The thickness of a film with (110) faces required for a chosen electron affinity in CdS (zinc blende)

In this exercise, the thickness of a film with (110) faces is varied until the electron affinity of CdS (zinc blende) equals 4.634 eV within 0.040 eV. The values are calculated with PBE using Quantum ESPRESSO. Runs may be carried out at 4.2, 8.4, 12.6 and 16.8 Å, and at no other settings.

The calculation at 12.6 Å, our starting point, gives 4.536 eV. This value is too low. One run alone cannot show which way to go, so we next calculate at 16.8 Å, with the result 4.642 eV. This agrees with the target within the tolerance, and the search concludes.